We seek the strain along [0001] under uniaxial stress at which AgPt (WC type) has a volume per atom of 15.86 Å³, within 0.01 Å³. The calculations use AM05 in SIESTA. Only the following settings can be computed: 0, +0.75, +1.5 and +2.25 %.

The search begins at 0 %. This gives 15.67 Å³. The value so far is too low. We know that stretching a crystal usually gives it more volume. The next setting is therefore +1.5 %. It gives 15.79 Å³.

The linear estimate from the last two runs is about +2.38 %. We run the nearest setting, +2.25 %. The result is 15.86 Å³. The result is close enough to 15.86 Å³. No further run is needed.